The aim is to find the biaxial strain in the (0001) plane that brings the density of Ga5Sb3As2 (R3m) to 5.208 g/cm³, within 0.008 g/cm³. We answer this with CHGNet 0.3.0 in the chgnet package. The available settings are limited to -0.75, 0, +0.75 and +1.5 %.

At 0 %, the first calculation yields 5.263 g/cm³. So far the result is too high. From physics, stretching a crystal usually lowers its density. This points to +0.75 %, and the run gives 5.224 g/cm³. We extend the step to +1.5 %, since the last change is in the right direction but insufficient. The result is 5.186 g/cm³. Between +0.75 % and +1.5 %, two adjacent settings, the result passes the target of 5.208 g/cm³, but neither run lands within the tolerance. We report +0.75 % as the closest, with 5.224 g/cm³. Linear interpolation places the target at about +1.07 %.